**Finding a crystal with a set elastic constant C13 among crystals that contain carbon**

Goal: find among 8 crystals that contain carbon a crystal whose elastic constant C13 is 35.6 GPa, within 5.0 GPa. Each candidate was calculated separately with PET-OMat-S in UPET. The volume per atom of each candidate was already known from earlier calculations and is listed below.

```
candidate   structure  volume per atom (Å³)
Ge2SnPb3C2       P3m1                  25.3
Ta4Nb3C7         R-3m                  11.3
Ti4CN3         P4/mmm                   9.8
GeSnPbC         P-4m2                  24.1
Si2PbC3        P6_3mc                  13.0
NbCrAlC        P6_3mc                  13.1
KHgCO3F         P-6m2                  15.5
W2MoC3          P-6m2                  10.5
```

The choice followed earlier results for crystals that contain carbon, in which a larger volume per atom was mostly accompanied by a lower elastic constant C13.

A first calculation for Ti4CN3 gave 135.2 GPa. The value was above the target. We moved to a larger volume per atom and took KHgCO3F (15.5 Å³), which gave 35.1 GPa. It was within the tolerance, so this crystal was the one sought and the search stopped.